At which pressure does the band gap of Li5Cl2F3 (R-3m) come to 4.76 eV, within 0.01 eV? We answer this with rev-vdW-DF2 calculations in CP2K 2026.2. For the structures, we relied on a prior relaxation with r2SCAN. The workflow supports runs at 0, 1.5, 3 and 6 GPa and at no other settings.

Our first run is at 0 GPa and gives 4.61 eV. A first run at the outermost setting gave a value that was too low. The only way to go from there is toward the other end, so we tried 3 GPa next and got 4.70 eV. A linear estimate based on the last two runs gives about 5.0 GPa. The closest available choice is 6 GPa, which yields 4.76 eV. This meets the target of 4.76 eV within the tolerance, so no further runs are needed.